This search runs through 13 crystals of space group Pmmm one by one. It stops at an effective hole mass of 1.96 mₑ, within 0.09 mₑ. All calculations use r2SCAN in VASP 6.6.1.

Known values of the band gap, from earlier calculations, are as follows:

| candidate | band gap (eV) |
|---|---|
| CsSnI2Br | 1.82 |
| CdPb3S4 | 0.33 |
| CsSnIBrCl | 0.49 |
| ZrSiGeSnO8 | 1.87 |
| ZrTi3O8 | 2.20 |
| HfSiGe2O8 | 2.23 |
| Ti3GeO8 | 1.85 |
| Hf2SiSnO8 | 2.65 |
| Si3SnO8 | 4.00 |
| Zr2SiSnO8 | 2.18 |
| Zr2SiGeO8 | 1.94 |
| Cs2CdPbBr3Cl3 | 1.52 |
| Zr2HfSiO8 | 2.18 |

The choice is guided by earlier results for crystals of space group Pmmm. There, a larger band gap usually means a larger effective hole mass.

1. The first candidate is ZrTi3O8. Its effective hole mass comes out at 2.20 mₑ.
2. The result exceeds the target. So the search moves to a smaller band gap, picking Zr2SiGeO8 (1.94 eV). The result is 2.46 mₑ.
3. Zr2SiGeO8 breaks the rule of thumb. Its result lies further from the target. So the band gap is not all that counts. As the result lies above the target, the search continues with Cs2CdPbBr3Cl3, where the band gap is smaller at 1.52 eV, and obtains 0.26 mₑ.
4. Linear estimate for the band gap: about 1.84 eV. Nearest remaining candidate: Ti3GeO8, at 1.85 eV. Result: 1.93 mₑ.

This is the crystal sought. The search ends after four runs.